## InAlN2 (P3m1): adjusting biaxial strain in the (0001) plane to reach a required volume per atom

The task is to find the biaxial strain in the (0001) plane at which InAlN2 (P3m1) has a volume per atom of 13.26 Å³, to within 0.01 Å³. Calculations with PBE, run in VASP 6.6.1, are used for this. Only the settings 0, +0.5, +1 and +1.5 % can be computed.

At +1.5 %, the starting point, the result is 13.54 Å³.

Result so far: too high. Physical basis for the next step: stretching a crystal usually gives it more volume. Next setting: +0.5 %, giving 13.35 Å³.

From a linear estimate based on the last two runs, the target should be reached at roughly +0.03 %. The nearest available setting is 0 %, so the next run is made there. It gives 13.26 Å³.

The target is reached within the tolerance after three runs, and the search ends here.